Search over biaxial strain in the (001) plane for a set mean nearest-neighbour distance of Ga2AsP (P-4m2)

The task is to find the biaxial strain in the (001) plane for which the mean nearest-neighbour distance of Ga2AsP (P-4m2) equals 2.3913 Å, allowing 0.0006 Å. Runs are done with r2SCAN+rVV10 in VASP 6.6.1. Only -0.5, 0, +0.5 and +1 % can be run, and nothing else is available.

The first calculation, at 0 %, comes out at 2.3873 Å. +1 % next, because the value is too low and stretching a crystal usually moves its atoms apart. Result: 2.3951 Å. The last two runs, joined by a straight line, meet the target at roughly +0.51 %. Using +0.5 %, the nearest available, gives 2.3917 Å. Inside the tolerance, so search finished. Total: three runs.